# Locating a specified bulk modulus among crystals that contain calcium

Which of 8 crystals that contain calcium has a bulk modulus of 38 GPa within 3 GPa? Candidates are calculated one at a time with PBEsol in the unnamed plane-wave code.

Known formation energies of the candidates, from earlier calculations, are as follows.

| candidate | structure | formation energy (eV/atom) |
|---|---|---|
| Ca3PbF8 | Pm-3m | −3.53 |
| SrCa4O5 | C2/m | −2.98 |
| Ca2AsH | P4/mmm | −0.92 |
| CaZrTiPbO6 | Pmm2 | −2.84 |
| SrCaHf2O6 | Fm-3m | −3.31 |
| SrCa4La3 | Im-3m | 0.12 |
| Ca2PbF6 | P-3m1 | −3.40 |
| Sr2Ca2As2O | Imm2 | −1.68 |

Among crystals that contain calcium, formation energy and bulk modulus mostly move in opposite directions in earlier results: a higher formation energy goes with a lower bulk modulus. The search uses this.

Starting with Sr2Ca2As2O, the calculated bulk modulus is 53 GPa. The last value is too high. Moving to a higher formation energy, the next candidate is Ca2AsH, with −0.92 eV/atom. It gives 46 GPa. A straight line through the last two results places the target at a formation energy of about −0.05 eV/atom. Of the remaining candidates, SrCa4La3 is nearest, at 0.12 eV/atom, and gives 23 GPa. The formation energy window set by the results and the search rule, −0.92 eV/atom to 0.12 eV/atom, contains no untried candidate, so the search ends without a match. The closest result was for Ca2AsH, which gave 46 GPa.